Target: a transverse strain of -0.35 % for CaO (rock salt), with a tolerance of 0.04 %. We vary the strain along [110] under uniaxial stress and calculate each case with LDA in the unnamed plane-wave code. The available runs are at -1.6, -0.8, +0.8 and +1.6 % only.

Run one, at -0.8 %: 0.19 %.

So far the result is too high. The physics helps here: a crystal that is stretched in one direction usually shrinks across it. Following that, we run +0.8 % and obtain -0.18 %.

A straight line through the last two runs reaches the target at about +1.54 %. The nearest available setting is +1.6 %, and it gives -0.37 %.

The result matches -0.35 % within the tolerance, which ends the search after three runs.